I want to find which of the 11 phosphorus-doped crystals reaches a change in volume per atom of -1.46 %, within 0.20 %. To answer this I calculate one candidate at a time with PBEsol in VASP 6.6.1.

Earlier calculations give the distance to the site's neighbours for each candidate, as follows.

```
candidate	crystal structure	defect	mean distance to neighbours (Å)
TaNbC2	R-3m	P-doped, cell of 28 atoms	2.4161
Al2Ga3As5	Cm	P-doped, cell of 30 atoms	2.3814
SnSiO4	C222_1	P-doped, cell of 24 atoms	2.2504
Pb3Se2S	I4/mmm	P-doped, cell of 30 atoms	2.8912
HfSiSn2O8	Cmmm	P-doped, cell of 24 atoms	2.2634
Al2CS	R3m	P-doped, cell of 28 atoms	2.3344
PtTeSe	P3m1	P-doped, cell of 27 atoms	2.4025
SiC	P6_3mc	P-doped, cell of 48 atoms	1.8324
Ga2CO	P3m1	P-doped, cell of 36 atoms	2.2985
PbS	rock salt	P-doped, cell of 32 atoms	2.8897
Sc3ZrN4	Pm-3m	P-doped, cell of 32 atoms	2.4077
```

Earlier results for phosphorus-doped crystals show that those with a larger distance to the site's neighbours mostly have a smaller change in volume per atom. This relation guides the choice among the candidates.

I began with P-doped SnSiO4. Its change in volume per atom comes out as 5.18 %.

Since the result is above the target, I picked a crystal with a larger distance to the site's neighbours: P-doped Pb3Se2S, at 2.8912 Å. It gives -1.46 %.

This is the crystal I was looking for, so the search ends here.